Calculations with GLLB-SC, run in GPAW 26.7.0, are used to find the biaxial strain in the (001) plane at which Al2O3 (C2/m) has a band gap of 7.884 eV to within 0.020 eV. Each structure had first been relaxed with PBEsol. Only the following settings can be calculated: 0, +1, +2 and +3 %.

The first run, at +3 %, gives 7.588 eV.

Too low at the first, end-of-range setting. That leaves settings on one side only. The next, +1 %, gives 7.893 eV.

The result is close enough to the target, and no further runs are needed.

Between the runs, exactly 7.884 eV corresponds to about +1.06 % by interpolation.